The question for this part of the work was at what biaxial strain in the (11-20) plane the minimum direct gap of GaAlN2 (P3m1) comes to 2.907 eV, within 0.020 eV. We answered it with PBEsol calculations in VASP. Only the settings -1, 0, +1 and +2 % were available for runs, and no values between them have been computed.

A first run at 0 % yielded 2.839 eV.

That was lower than wanted, but one run could not show which way to go, so we probed at -1 % as well and found 2.908 eV.

Since this is within the tolerance, the search was complete.

Interpolating between the runs, we estimate that exactly 2.907 eV would be reached at about -0.99 %.